Tuning the strain normal to the plane of InFe2O4 (R-3m) by biaxial strain in the (0001) plane

For InFe2O4 (R-3m), the question is which biaxial strain in the (0001) plane gives a strain normal to the plane of −2.019 %, with a tolerance of 0.200 %. The runs use PET-OMat-S in UPET 0.3.1. Calculations are available only at -3, -1.5, +1.5 and +3 %.

A first run at −1.5 % yields 1.796 %. The value found up to this point is too high. A crystal that is stretched in a plane usually gets thinner across it, so the search moves to +1.5 %, where the result is −1.384 %. That moved toward the target without reaching it. The next run goes further, to +3 %, and gives −2.575 %. The settings +1.5 % and +3 % are neighbours, and the target of −2.019 % lies between their results, yet neither result falls within the tolerance. The closer of the two is +3 %, with −2.575 %. A straight line between the two results would reach the target at about +2.3 %.